Screening of crystals of the Cu3Au type for a chosen product of resistivity and mean free path

I searched 9 crystals of the Cu3Au type for a product of resistivity and mean free path of 8.4 ×10⁻¹⁶ Ω m² within 1.0 ×10⁻¹⁶ Ω m². The product of resistivity and mean free path of each candidate was computed individually with PBE in Quantum ESPRESSO.

Earlier calculations give the Fermi velocity for every candidate, as shown below.

| candidate | mean Fermi velocity (×10⁵ m/s) |
|---|---|
| W3Mo | 3.9 |
| TaIr3 | 6.0 |
| TaRh3 | 5.1 |
| Cu3Au | 8.5 |
| InPt3 | 3.8 |
| Pt3Sn | 3.0 |
| Zr3Al | 3.2 |
| Pt3Pb | 2.9 |
| TaCo3 | 2.6 |

Among crystals of the Cu3Au type, a higher Fermi velocity has mostly gone with a smaller product of resistivity and mean free path in earlier results. This guided the choice of candidates.

1. A first calculation for W3Mo gave 4.8 ×10⁻¹⁶ Ω m².
2. The value was too low. Zr3Al has a lower Fermi velocity (3.2 ×10⁵ m/s) and gave 15.1 ×10⁻¹⁶ Ω m².
3. A straight line through the last two results put the target at a Fermi velocity of about 3.7 ×10⁵ m/s. Of the remaining candidates, InPt3 came nearest (3.8 ×10⁵ m/s) and gave 9.8 ×10⁻¹⁶ Ω m².

The results and the search rule place the wanted crystal at a Fermi velocity between 3.8 ×10⁵ m/s and 3.9 ×10⁵ m/s. Because no untried candidate lies in that range, the search ends here after three runs. Of the crystals computed, InPt3 came nearest, at 9.8 ×10⁻¹⁶ Ω m².